Here I determine, with HSE06@PBE calculations in GPAW 26.7.0, the number of layers at which SnPbO2 (P4/nmm) has a minimum direct gap of 3.047 eV within 0.060 eV. All structures come from an earlier relaxation with PBE+D3(BJ). Only the settings 1, 2, 3 and 5 layers can be calculated here.

The run at 1 layer comes first and gives 3.502 eV. At the extreme setting used first, the computed value is too high. The remaining settings lie on a single side, and 2 layers is taken next. It gives 3.082 eV. With this, the search is done. The result is within the tolerance, and it took two runs.